Among 12 crystals that contain gallium, one with a minimum direct gap of 4.769 eV within 0.070 eV is sought. Candidates are calculated one after another using HSE06@PBE in GPAW. A relaxation with PBEsol preceded these calculations and supplied the crystal structures. The table below lists the candidates together with their known mean atomic mass.

| candidate | mean atomic mass (u) |
|---|---|
| Al2GaInSe6 (R3) | 71.2 |
| Ga3In5S8 (C2) | 65.0 |
| AlGa2SbAs2 (Imm2) | 73.0 |
| YGaO3 (P3m1) | 41.3 |
| Sr2TaGaN4 (P4mm) | 60.2 |
| Ga3P2N (Imm2) | 47.5 |
| Ga2In3P5 (Imm2) | 63.9 |
| Y2GaAsN4 (Pm) | 47.3 |
| Ga5Sb2AsP2 (Cm) | 72.9 |
| Ga6AsP5 (P-4m2) | 54.0 |
| Al4GaBN6 (P3m1) | 22.7 |
| GaIn3O6 (R3) | 51.0 |

Earlier calculations on crystals that contain gallium indicate that mean atomic mass and minimum direct gap mostly move in opposite directions: a higher mean atomic mass usually accompanies a smaller minimum direct gap. The candidates are chosen accordingly. For the first candidate, Ga3In5S8, the calculation gives 1.467 eV. The value lies below the target. The search therefore moves to Al4GaBN6, with a lower mean atomic mass of 22.7 u, and obtains 4.811 eV. This crystal thus meets the target of 4.769 eV within the tolerance and ends the search after two runs.